I wanted to find the thickness of a film with (10-10) faces at which the density of states near the Fermi level of ZnNiSn2 (P-3m1) reaches 0.439 states/eV per atom, within 0.003 states/eV per atom, using PBEsol calculations in VASP. I can only run calculations at the following settings: 3.6, 7.2, 10.8 and 14.4 Å.

The first run, at 10.8 Å, gave 0.445 states/eV per atom. The value is above the target. To find the direction, I tried 3.6 Å, which gave 0.674 states/eV per atom. The direction was wrong, so the next run was at 14.4 Å. It gave 0.438 states/eV per atom. The result lies within the tolerance of the target, so no further runs are needed.